## Finding the strain along [110] under uniaxial stress that gives Al2CoCu (P4/mmm) a chosen Fermi velocity

The Fermi velocity of Al2CoCu (P4/mmm) is to be brought to 4.273 ×10⁵ m/s, within 0.010 ×10⁵ m/s, by choosing the strain along [110] under uniaxial stress. LDA calculations in Quantum ESPRESSO 7.5 are used. The crystal structures had been relaxed with PBEsol before these calculations. Runs can be made at 0, +0.8, +1.6 and +2.4 % only.

The first run is made at 0 %. The result is 4.462 ×10⁵ m/s. A result that is too high at an extreme setting leaves settings on one side only. The search therefore continued with +0.8 %. This run gave 4.396 ×10⁵ m/s. The last two runs define a straight line. It meets the target at about +2.29 %. The next run is at +2.4 %, the nearest setting. The result is 4.271 ×10⁵ m/s. The result lies within the tolerance. No further runs were needed.